# Search for a given Fermi velocity among crystals of space group P3m1 that contain platinum

The search looked for a Fermi velocity of 2.914 ×10⁵ m/s, within 0.200 ×10⁵ m/s, among 9 crystals of space group P3m1 that contain platinum. Each candidate was calculated in turn in VASP at the PBEsol level. The following table lists the volume per atom of every candidate, as obtained in earlier calculations.

```
candidate  volume per atom (Å³)
InAuPtSn                  20.98
FeCoPt                    12.58
PdPtBiSb                  21.38
CuAgPt                    14.36
AlPtIr                    14.24
PdPtPbSb                  20.96
MnNiPt                    13.09
NiPtRh2                   13.31
MnCuPt                    13.39
```

Earlier results for crystals of space group P3m1 that contain platinum showed that those with a larger volume per atom mostly had a higher Fermi velocity, and this guided the choice of candidates. First, PdPtBiSb was taken, giving a Fermi velocity of 7.233 ×10⁵ m/s. The result was too high, so a crystal with a smaller volume per atom was taken next: CuAgPt, whose volume per atom is 14.36 Å³. It gave 8.479 ×10⁵ m/s. For CuAgPt, the result departed from the target in spite of its volume per atom, so the rule of thumb did not fully hold. Since the value exceeded the target, the next candidate was FeCoPt, with a smaller volume per atom of 12.58 Å³. Its result was 2.725 ×10⁵ m/s. The search ended here, since this was the crystal that had been sought.